### How I found the biaxial strain in the (0001) plane for a chosen Fermi velocity in MoP (NiAs type)

At what biaxial strain in the (0001) plane does MoP (NiAs type) reach a Fermi velocity of 6.066 ×10⁵ m/s, within 0.010 ×10⁵ m/s? I worked it out with r2SCAN calculations in VASP 6.6.1. My runs are limited to -2, -1, 0, +1 and +2 %, with nothing in between.

My first run was at -2 %, which gives 6.216 ×10⁵ m/s. With the first run placed at one end of the range of settings and its result too high, all remaining candidates lie on a single side. Among them, 0 % comes next, and it gives 6.109 ×10⁵ m/s. Linearly, the last two runs point to about +0.8 %. I used +1 %, the nearest available setting, which comes out at 6.066 ×10⁵ m/s. Since this is within the tolerance, I ended the search here.

If it helps, all the runs mentioned above are collected below, oldest first.

| strain (%) | mean Fermi velocity (×10⁵ m/s) |
|---|---|
| -2 | 6.216 |
| 0 | 6.109 |
| 1 | 6.066 |